We are looking among 11 crystals of space group P-43m that contain tin for one with a Young's modulus of 190.89 GPa, give or take 7.00 GPa. Candidates are calculated one by one with PBEsol in VASP 6.6.1.

From earlier calculations, the candidates have the following values of mean nearest-neighbour distance:

| candidate | mean nearest-neighbour distance (Å) |
|---|---|
| Si7Sn | 2.3947 |
| Ti4PdPt3Sn4 | 2.6461 |
| K4SnS4 | 2.7563 |
| ZrTi3Ni4Sn4 | 2.5532 |
| SiSn7 | 2.7094 |
| Ti4Pt4Sn3Pb | 2.6622 |
| Cs4SnS4 | 2.8881 |
| Si3Sn5 | 2.6382 |
| Rb4SnS4 | 2.8162 |
| Nb4Co4Sn3Pb | 2.5512 |
| Ti4Pt4SnPb3 | 2.6830 |

For crystals of space group P-43m that contain tin, earlier results point to a trend: as the mean nearest-neighbour distance goes up, the Young's modulus mostly goes down. So a larger mean nearest-neighbour distance suggests a lower Young's modulus, and we pick accordingly.

Our first run is on SiSn7, which gives 61.76 GPa. Too low. Next is Nb4Co4Sn3Pb, whose mean nearest-neighbour distance is smaller at 2.5512 Å, and it gives 206.85 GPa. From the last two runs, a linear estimate suggests a mean nearest-neighbour distance near 2.5686 Å. ZrTi3Ni4Sn4 is closest among the rest at 2.5532 Å, and it comes out at 188.92 GPa. This is the crystal we were looking for, so the search stops after three runs.